This search looks for the biaxial strain in the (0001) plane that brings the mean nearest-neighbour distance of VSeS (P-6m2) to 2.426 Å, with a tolerance of 0.002 Å, using PBE+D3(BJ) calculations run in VASP 6.6.1. The calculations are restricted to the following settings: -2, -1, 0, +1 and +2 %.

The initial setting is -1 %, and it gives 2.401 Å. Because stretching a crystal usually moves its atoms apart, a result that is too low tells us which side of the range to try next. We therefore choose +1 % and obtain 2.417 Å.

From a straight line through the latest two values, the target falls at roughly +2.1 %. Running the nearest setting, +2 %, gives 2.426 Å. The result is close enough to the target of 2.426 Å, and the search stops after three runs.